### Control of the lattice parameter a of GaIr (CsCl type) by share of Ga replaced by Al

At which share of Ga replaced by Al does the lattice parameter a of GaIr (CsCl type) reach 3.019 Å, within 0.002 Å? We answer this with PET-OMAD-S calculations in UPET 0.3.1. Calculations are available only at 0, 25, 50, 75 and 100 %.

We begin at 75 % and obtain 2.996 Å. Since the result is too low and a single run fixes no direction, 25 % is tried next and gives 3.011 Å.

Moving further in the same direction, to 0 %, yields 3.019 Å. The result lies within tolerance, so the search stops after three runs.